### Determination of the strain along [110] under uniaxial stress at which SnO2 (rutile) attains a given band gap

Calculations with LAK in VASP 6.6.1 are used to determine the strain along [110] under uniaxial stress at which the band gap of SnO2 (rutile) equals 1.93 eV, within 0.01 eV. It is assumed that runs are possible at -0.8, 0, +0.8 and +1.6 % and at no other settings.

First, the calculation is carried out at +0.8 %. The result is 1.88 eV.

As the result lies too low and one run gives no direction, a second calculation is carried out at −0.8 %. It yields 1.98 eV.

Drawing a straight line through the two most recent results places the target at about 0.00 %. The calculation is carried out at 0 %, the setting closest to this, giving 1.93 eV.

The result agrees with the target within the tolerance, so the search is stopped after three runs.